**Screening crystals of space group I-42d for a chosen minimum direct gap**

Question: which of the 12 crystals of space group I-42d has a minimum direct gap of 1.9 eV, within 0.1 eV? I calculate the minimum direct gap with HSE06 in VASP, one candidate at a time. The geometries come from an earlier relaxation with PBE. The candidates with their known mean atomic mass:

| candidate | mean atomic mass (u) |
|---|---|
| GaCuTe2 | 97.1 |
| LiInTe2 | 94.2 |
| GeSe2 | 76.9 |
| ZnGeP2 | 50.0 |
| AlAgSe2 | 73.2 |
| AlCuSe2 | 62.1 |
| Hf2SiN4 | 63.0 |
| LiAlTe2 | 72.3 |
| BeSiN2 | 16.3 |
| CdBi2S4 | 94.1 |
| ZnSnSb2 | 106.9 |
| LiGaTe2 | 83.0 |

Earlier results for crystals of space group I-42d show that those with a higher mean atomic mass mostly have a smaller minimum direct gap. I use this to choose the next candidate. For GeSe2, the first candidate, the minimum direct gap is 2.6 eV. Too high, so next a crystal with a higher mean atomic mass: CdBi2S4, at 94.1 u. It gives 1.9 eV. This is the crystal I was looking for, and the search ends after two runs.